Selecting from films that contain arsenic by ionisation energy

The ionisation energy is to be 4.583 eV, within 0.050 eV, for one of 14 films that contain arsenic. Candidates are calculated singly with PBE, using GPAW 26.7.0.

For reference, earlier calculations provide the mean nearest-neighbour distance of every candidate:

| candidate | crystal structure | film | mean nearest-neighbour distance (Å) |
|---|---|---|---|
| BeGeAs2(11-20) | R3m | 9.7 Å | 2.29 |
| ZnSnAsP(11-20) | R3m | 4.1 Å | 2.44 |
| Al6SbAs4P(010) | Cm | 12.3 Å | 2.45 |
| GaAs(10-10) | wurtzite | 14.0 Å | 2.47 |
| AlGa2Sb2As(11-20) | P3m1 | 8.6 Å | 2.58 |
| GaIn2As3(11-20) | P3m1 | 6.4 Å | 2.57 |
| BaCd2As2(10-11) | P-3m1 | 10.6 Å | 2.83 |
| In2AsP(11-20) | P3m1 | 4.3 Å | 2.54 |
| TlAs(110) | zinc blende | 11.2 Å | 2.73 |
| AlGa2AsP2(11-20) | P3m1 | 7.8 Å | 2.39 |
| GaInSbAs(11-20) | R3m | 4.4 Å | 2.55 |
| AlInSbAs(11-20) | R3m | 6.6 Å | 2.57 |
| AlInAsP(11-20) | P3m1 | 10.3 Å | 2.46 |
| Li3As(11-20) | P6/mmm | 9.0 Å | 2.46 |

In earlier results for films that contain arsenic, the mean nearest-neighbour distance and ionisation energy mostly move in opposite directions, a larger mean nearest-neighbour distance going with a lower ionisation energy. This shapes the choice. Candidate 1 is GaIn2As3(11-20), with an ionisation energy of 4.874 eV. The value is too high. Moving to a larger mean nearest-neighbour distance, AlGa2Sb2As(11-20) (2.58 Å) gives 4.787 eV. The result is too high, so a crystal with a larger mean nearest-neighbour distance comes next: TlAs(110), with a mean nearest-neighbour distance of 2.73 Å. It gives 4.617 eV. This crystal therefore meets the requirement, which ends the search.